Finding the share of Al replaced by In that gives AlN (zinc blende) the wanted band gap

We searched for the share of Al replaced by In that brings the band gap of AlN (zinc blende) to 0.5 eV within 0.2 eV, calculating each setting with PBEsol in FLEUR. Before the calculations, the structures were relaxed with a different method, r2SCAN. Calculations are available only at 0, 25, 50, 75 and 100 %, so the answer is limited to these settings.

Starting at 0 %, we obtain 3.2 eV. With the first run at an extreme setting giving too high a value, there was only one way to go, and 25 % was run next, giving 2.5 eV. The last two runs, joined by a straight line, suggest roughly 96 %, and the nearest setting we could use, 100 %, yields 0.0 eV. By a linear estimate from the last two results the target lies near 85 %, so the next run was at 75 %, the closest available, giving 0.5 eV. The result falls within the tolerance, so no further runs are needed. In total the search took four runs.